# Finding the biaxial strain in the (0001) plane that gives Sc2GaN3 (P-3m1) the wanted density

The target is a density of 5.352 g/cm³ for Sc2GaN3 (P-3m1), within 0.010 g/cm³, and the setting to be found is the biaxial strain in the (0001) plane. All runs use PET-MAD-S 1.6 in UPET. Runs are possible at -1.2, 0, +1.2 and +2.4 % and at no other setting.

Starting at 0 %, the calculation gives 5.248 g/cm³. The value so far is too low. Since stretching a crystal usually lowers its density, the next run moves to -1.2 %, which gives 5.346 g/cm³. This meets the tolerance, and no further runs are needed.